### Selecting from crystals that contain sulfur by minimum direct gap

Among 13 crystals that contain sulfur, one with a minimum direct gap of 2.43 eV, within 0.10 eV, is sought. The minimum direct gap is obtained with HSE06@PBE in GPAW 26.7.0, one candidate per run. Geometries come from a prior relaxation with PBEsol. The mean atomic mass is already known for every candidate and is listed below.

```
candidate   structure  mean atomic mass (u)
MgAl2S4        spinel                  29.5
Pb6Te3Se2S       C2/m                 151.3
Zn6TeS5          P3m1                  56.7
Mg5Cd3S8         P3m1                  44.7
AlGaS3         Pmn2_1                  38.6
KAg2PS4         I-42m                  51.8
Mg3Pb3SeS5       P3m1                  77.8
Zn3HgS4          P3m1                  65.6
Al2S3              Cc                  30.0
LaInTeS           R3m                 103.3
Zn3CdSe2S2       P3m1                  66.3
NaPt2S3          R-3m                  84.9
ZnAg2SnS4      Pmn2_1                  66.0
```

The candidates are crystals that contain sulfur. For such crystals that contain sulfur, earlier results link a higher mean atomic mass with a smaller minimum direct gap in most cases. The choice relies on this link.

For the first candidate, Mg5Cd3S8, the minimum direct gap comes out as 2.77 eV.

Above target. Next is Zn6TeS5, chosen for its higher mean atomic mass (56.7 u), with the result 1.03 eV.

On a linear estimate, the target corresponds to a mean atomic mass of about 47.0 u. Among the candidates not yet tried, KAg2PS4 is closest with 51.8 u. Its result is 2.76 eV.

The search ends without a match. Judging from the results so far and the rule guiding the search, the wanted crystal should have a mean atomic mass between 51.8 u and 56.7 u, but none of the remaining candidates falls in that range. The closest result was that of KAg2PS4, at 2.76 eV.